## SnSeS (single layer): band gap as a function of strain along the line at right angles to a shortest lattice vector under uniaxial stress

The aim was to find the strain along the line at right angles to a shortest lattice vector under uniaxial stress at which the band gap of SnSeS (single layer) reached 0.63 eV, within 0.01 eV. This was determined by calculations with LDA in GPAW. These calculations were performed on structures relaxed in advance with PBE. No settings other than 0, +0.75, +1.5 and +2.25 % could be used for the runs.

At 0 %, the initial calculation yielded 0.70 eV.

Because the opening run sat at an extreme of the range and its result exceeded the target, the search continued from the one side left open. Setting +0.75 % was tried next and yielded 0.66 eV.

A linear estimate put the target at approximately +1.31 %. The closest setting that could be used was +1.5 %, where the result was 0.63 eV.

This met the target of 0.63 eV within the tolerance, and no further runs were made.